For LuYO3 (P3m1), a minimum direct gap of 4.188 eV is wanted, with a tolerance of 0.010 eV. The biaxial strain in the (0001) plane is changed from run to run, and the minimum direct gap is calculated each time with PBE in VASP. Calculations can be run only at the following settings: -3, -1.5, 0, +1.5 and +3 %.

A value of 4.048 eV is found in the first run, which is made at 0 %. The result is too low, but with only one run it is not known which way the setting should be changed. A second run is therefore made at -3 %, and 4.182 eV is obtained. The target is therefore met within the tolerance, and the search ends here after two runs.